Setting share of Bi replaced by Sb to obtain a target volume per atom for PtBi2 (Pa-3)

For PtBi2 (Pa-3), the share of Bi replaced by Sb was sought at which the volume per atom equalled 24.5 Å³ to within 0.2 Å³. The runs used PBE in the unnamed code. Calculations could be carried out only at 0, 12.5, 62.5, 87.5 and 100 %.

The first run, at 0 %, gave 26.6 Å³.

A value that was too high came from the first run, which had used the setting at the end of the range. The search therefore continued with 62.5 % on the only side left, and this run gave 24.6 Å³. This met the tolerance, and no further runs were needed. In total, two runs were made.